## Crystals that contain lanthanum screened for a prescribed transverse speed of sound

The aim is to identify which of 14 crystals that contain lanthanum has a transverse speed of sound of 1.100 km/s within 0.070 km/s. Candidates are calculated one after another with PET-OMAD-S in UPET 0.3.1.

Known values of the mean atomic mass for the candidates are collected in the table below.

| candidate | structure | mean atomic mass (u) |
|---|---|---|
| LaScP2 | P4/mmm | 61 |
| La2SiGe | Amm2 | 95 |
| LaRh3B | Pm-3m | 92 |
| LaNi2Si2 | I4/mmm | 62 |
| LaSc3P4 | Pm-3m | 50 |
| LaSc3As4 | Pm-3m | 72 |
| LaHfN2 | R-3m | 86 |
| NaLaAl2As2 | Pm | 61 |
| LaIrSi3 | I4mm | 83 |
| La2YSe3 | Immm | 101 |
| SrLa3 | Cu3Au type | 126 |
| KLaTe2 | R-3m | 108 |
| La3Ge2N3O4 | I-4m2 | 56 |
| La2ZnNiS6 | R-3 | 59 |

Among crystals that contain lanthanum, earlier results show that the transverse speed of sound is mostly lower where the mean atomic mass is higher. The candidates are chosen with this in mind. For LaSc3P4, the first candidate, the calculated transverse speed of sound is 3.198 km/s. A higher mean atomic mass is sought in the next candidate because the last result lies above the target. This leads to KLaTe2, with 108 u, which gives 1.498 km/s. A linear estimate from the last two results places the target near a mean atomic mass of 122 u. The closest remaining candidate is SrLa3, at 126 u, which yields 1.149 km/s. For SrLa3, the calculated value of 1.149 km/s is sufficiently close to the target, so no further candidates are needed.